At which pressure does the electron mean free path at 300 K of Pt2Si (I4/mmm) reach 37.3 nm, within 0.1 nm? We answer this with r2SCAN calculations in the unnamed plane-wave code. The available settings are 0, 1.5, 3 and 6 GPa, and no others can be used for a run.

At 0 GPa, the starting point, the result is 35.8 nm. The first run used a setting at one end of the range, and its value came out too low. That leaves only settings on one side, so the next run uses 1.5 GPa, which gives 36.6 nm. From the last two runs, a straight line suggests 2.8 GPa. We take the nearest available setting, 3 GPa, and obtain 37.3 nm. This matches the target of 37.3 nm within the tolerance, so the search stops after three runs.